**Which of the crystals that contain zinc has the wanted bulk modulus**

The target is a bulk modulus of 117.6 GPa, within 4.0 GPa. There are 11 crystals that contain zinc to choose from. Candidates are calculated one by one, using PET-OMat-S in UPET 0.3.1.

We start from known values. Earlier calculations give the mean nearest-neighbour distance of all candidates, listed here.

| candidate | structure | mean nearest-neighbour distance (Å) |
|---|---|---|
| ZnCd2Hg2Te5 | Imm2 | 2.8204 |
| MgZnGeSnN4 | P1 | 1.9769 |
| SrZn3Ga | I4mm | 2.7501 |
| Zn2Cd9HgS12 | Cm | 2.4919 |
| Zn2Cu3 | Immm | 2.5848 |
| ZnBe4Ag | F-43m | 2.3531 |
| Mn6ZnGeC2 | P4/mmm | 2.0553 |
| ZnAu2GeTe4 | I-4 | 2.7032 |
| ZnPdO2 | R-3m | 1.9690 |
| Zn2Ge2As3P | C2 | 2.4164 |
| Mg2ZnCdS4 | P3m1 | 2.4406 |

Earlier results cover crystals that contain zinc. In them, the bulk modulus is mostly lower where the mean nearest-neighbour distance is larger. This helps decide which candidate to try.

The search begins with ZnAu2GeTe4. The bulk modulus is 44.5 GPa.

The value is too low. The next crystal, Mn6ZnGeC2, has a smaller mean nearest-neighbour distance: 2.0553 Å. It gives 137.3 GPa.

This lies above the target. A larger mean nearest-neighbour distance should help. ZnBe4Ag is taken next, with a mean nearest-neighbour distance of 2.3531 Å. The result is 119.8 GPa.

The search ends here. This crystal is the one sought.